The lattice parameter c of CoPd (R-3m) depends on the pressure, and the task is to find the setting at which it equals 12.6377 Å within 0.0060 Å. All calculations use PBEsol in Quantum ESPRESSO. Runs can be carried out only at 0, 1.5, 3, 4.5 and 6 GPa, so the answer has to be found among these settings.

The search begins at 0 GPa, where the result is 12.6969 Å. So far the value is too high. Since pressure usually shortens the lattice parameters, the next setting should lie on the side that corrects this, and 3 GPa was chosen. It gave 12.6399 Å. The value now agrees with the target of 12.6377 Å within the tolerance, and the search is complete after two runs.